Among 10 crystals that contain titanium, we look for one with a formation energy of −1.8278 eV/atom within 0.1000 eV/atom, calculating candidates one at a time with HSE06 in VASP.

From earlier calculations, the candidates have the following mean nearest-neighbour distances.

```
candidate             structure  mean nearest-neighbour distance (Å)
BaTiO3                     P4mm                                 2.07
Zr2HfTiS6O2                  C2                                 2.19
SrCaTi2O6                 I-42m                                 2.06
BaTiS3         cubic perovskite                                 2.60
HfTiSe4                      Pc                                 2.55
TiTa3C4                   Pm-3m                                 2.21
Ba2HfTiO6                 Fm-3m                                 2.17
SrTiO3                     R-3c                                 2.10
TiAl3                    I4/mmm                                 2.70
Ba4ZrHfTi2O12            I4/mmm                                 2.17
```

The choice uses the trend found earlier for crystals that contain titanium: a larger mean nearest-neighbour distance mostly comes with a higher formation energy. First, Ba2HfTiO6 is calculated, giving −3.4169 eV/atom. Too low. The next candidate has a larger mean nearest-neighbour distance: HfTiSe4, at 2.55 Å, gives −1.1740 eV/atom. A smaller mean nearest-neighbour distance should lower the result, so TiTa3C4 (2.21 Å) is calculated next, giving −0.8521 eV/atom. Contrary to the rule of thumb, the result moved away from the target with TiTa3C4. Factors other than the mean nearest-neighbour distance play a role, and we go on. Being too high, the result calls for a smaller mean nearest-neighbour distance. Zr2HfTiS6O2, with 2.19 Å, gives −1.8071 eV/atom. This crystal matches the target of −1.8278 eV/atom within tolerance and is the one sought, found after four runs.